The question here is at which pressure the band gap of ZnPbSe2 (P3m1) reaches 0.55 eV, within 0.02 eV. We'll answer it with PBEsol calculations in PySCF 2.15.1. Before any of this, the crystal structures were relaxed using PBE. The runs are limited to 0, 1, 2 and 4 GPa, with nothing in between.

First try: 1 GPa, which gives 0.44 eV. That's too low, and from one run we can't tell which way to go, so we try 0 GPa. It gives 0.55 eV. This is close enough to 0.55 eV, within the tolerance, so the search is done after two runs.